# Screening crystals of space group Cmmm for a target formation energy

Among 14 crystals of space group Cmmm, one with a formation energy of -2.67 eV/atom (tolerance 0.10 eV/atom) is sought. Candidates are calculated one after the other with PBE in CP2K.

Earlier calculations provide the volume per atom for every candidate, as summarised below.

| candidate | volume per atom (Å³) |
|---|---|
| ZrHfCo4Si4 | 13.40 |
| YRu2ReSi2 | 16.40 |
| Zr3SiO8 | 11.78 |
| HfTa | 20.04 |
| ZrHfCo4Ge4 | 14.71 |
| HfSnS4 | 23.44 |
| TiAl8CuRh2 | 17.79 |
| ZrNb3O8 | 12.34 |
| WMoSi2Ge2 | 14.59 |
| SnTeO4 | 14.18 |
| AgW | 16.74 |
| HfV3 | 15.71 |
| Hf3SiO8 | 11.29 |
| Ba2SrHf3O9 | 14.53 |

The choice of candidates is guided by earlier results for crystals of space group Cmmm, in which a larger volume per atom mostly came with a higher formation energy.

A first calculation, for HfTa, yields 0.17 eV/atom.

Since the value is too high, the next candidate is ZrHfCo4Si4, with a smaller volume per atom of 13.40 Å³. Its result is -0.74 eV/atom.

That is above the target, so we choose Hf3SiO8, whose volume per atom of 11.29 Å³ is smaller. It gives -3.24 eV/atom.

A straight line through the last two results places the target at a volume per atom of about 11.77 Å³. The closest remaining candidate is Zr3SiO8 (11.78 Å³), which gives -3.07 eV/atom.

This is too low, so a crystal with a larger volume per atom is next: ZrNb3O8, whose volume per atom is 12.34 Å³. It gives -2.68 eV/atom.

Since this is within the tolerance of the target, no further crystals need to be examined.